### Tuning the uniaxial stress of TiNbN2 (C2/m) by strain along [010] under uniaxial stress

The task is to locate the strain along [010] under uniaxial stress for which the uniaxial stress of TiNbN2 (C2/m) equals -2.87 GPa, with a tolerance of 0.60 GPa. All runs use AM05 in SIESTA. Because the runs were restricted to -1.5, -0.75, +0.75 and +1.5 %, intermediate settings are not considered here.

For the first run, at +0.75 %, the value obtained is 2.94 GPa. It is known that more stretching needs more tensile stress. With the current value too high, the search therefore continues at -0.75 %, where the result is -2.86 GPa. Since the target of -2.87 GPa is met within the tolerance, the search stops here.